## Finding a target electron affinity among films with (010) faces

Calculations with PBEsol in SIESTA, done one candidate at a time, were used to find which of 8 films with (010) faces has an electron affinity of 3.014 eV, within 0.060 eV. The input structures are LDA-relaxed.

The table lists the band gap for each candidate, from previous calculations.

```
candidate,crystal structure,film,band gap (eV)
YTaO4(010),P2/c,5.4 Å,4.73
MgZn2S3(010),Cc,11.5 Å,2.97
AlGa4As5(010),Cm,8.0 Å,1.02
Si2GeN4(010),P2_1/m,4.4 Å,0.65
LaYSc2O6(010),Cm,5.1 Å,3.14
Ge5Te4S(010),Cm,6.1 Å,0.45
Sc2GeTe3Se(010),Imm2,5.7 Å,0.32
Pb2SeS(010),C2/m,4.2 Å,1.62
```

Among films with (010) faces, a larger band gap has mostly gone with a smaller electron affinity in earlier results, so the search uses that. AlGa4As5(010) first: 4.010 eV. Since the value is too high, a larger band gap is needed. Pb2SeS(010), with 1.62 eV, gives 3.051 eV. That is close enough to 3.014 eV to be within the tolerance, so this crystal is the one sought.